This report follows a search among 11 films with (100) faces that contain oxygen. The target is an electron affinity of 5.251 eV within 0.100 eV, and we calculate each candidate with r2SCAN in VASP 6.6.1.

The candidates and their band gaps, known from earlier calculations, appear in the table.

| candidate | crystal structure | film | band gap (eV) |
|---|---|---|---|
| LaTaSiGeO8(100) | I-4m2 | 10.4 Å | 3.01 |
| Al2O3(100) | C2/m | 5.8 Å | 5.17 |
| TaAlO4(100) | C2/m | 5.8 Å | 4.83 |
| NaNiO2(100) | C2/m | 10.0 Å | 0.25 |
| HfGeO4(100) | Cmmm | 12.9 Å | 1.75 |
| HfNbO4(100) | P-42_1m | 9.6 Å | 0.56 |
| TaNO(100) | P2_1/c | 4.9 Å | 1.49 |
| Sc2O3(100) | C2/m | 16.9 Å | 4.31 |
| SiO2(100) | P4_12_12 | 5.0 Å | 6.63 |
| CaSO4(100) | Cmcm | 7.0 Å | 6.48 |
| NbCrO4(100) | I-4m2 | 3.9 Å | 1.69 |

For films with (100) faces that contain oxygen, earlier results show that the electron affinity mostly falls as the band gap rises, with a larger band gap giving a smaller electron affinity. This steers the search.

We start with Sc2O3(100), which gives 2.526 eV.

To bring the value up, we take HfNbO4(100), a crystal with a smaller band gap of 0.56 eV. The result is 3.811 eV.

We are below the target and move to a smaller band gap: NaNiO2(100), at 0.25 eV, yields 5.581 eV.

With three runs complete, we find no crystal that meets the goal of 5.251 eV. The data and the guiding rule call for a band gap from 0.25 eV to 0.56 eV, and no untried candidate lies in that window. The closest we get is 5.581 eV, for NaNiO2(100).